For Cu5AuI6 (P3m1), the biaxial strain in the (11-20) plane is sought at which the in-plane stress equals -1.25 GPa within a tolerance of 0.10 GPa. The calculations use PBEsol in GPAW 26.7.0. At settings other than -2, -1, +1 and +2 %, no runs could be done.

At +2 %, the first calculation yields 1.34 GPa. It is known that more stretching needs more tensile stress. With the current value too high, the search therefore moves to -1 %, where the result is -0.66 GPa. A straight line through the last two runs reaches the target at about -1.9 %. The nearest available setting is -2 %, which gives -1.29 GPa. Since this value satisfies the tolerance, the search terminates after three runs.

The runs are summarized below in the order in which they were performed.

| strain (%) | in-plane stress (GPa) |
|---|---|
| 2 | 1.34 |
| -1 | -0.66 |
| -2 | -1.29 |